Tuning the density of Al2AsP (Pmn2_1) by share of Al replaced by Ga

To find the share of Al replaced by Ga that gives Al2AsP (Pmn2_1) a density of 4.839 g/cm³ (within 0.090 g/cm³), we ran a series of LDA calculations in CP2K 2026.2. Keep in mind that the calculations are available at 0, 25, 50, 75 and 100 % and at no other settings.

At 0 %, the result is 3.142 g/cm³.

We began at the edge of the range of settings, and the value fell short. The search can only continue on the remaining side, and the next candidate is 25 %, giving 3.567 g/cm³.

The last two runs suggest, by a straight line, a setting of about 100 %. At 100 %, the closest available, the result is 4.870 g/cm³.

This falls inside the tolerance, so no further runs are needed. In total the search took three runs.